**Tuning the band gap of Li2Se (antifluorite) by share of Se replaced by S**

Looking for the share of Se replaced by S that gives Li2Se (antifluorite) a band gap of 3.808 eV (within 0.040 eV). Using PBE+D3(BJ) in GPAW. Structures were relaxed beforehand with a different method, PBEsol. The available settings are 0, 25, 50, 75 and 100 %. Nothing in between can be run.

At 75 % the value is 4.044 eV. Too high. One run does not show which way to go. Second run at 100 %: 4.370 eV. A line through the last two points hits the target near 57 %. Closest option is 50 %. Got 3.829 eV. Close enough to 3.808 eV. Search done after three runs.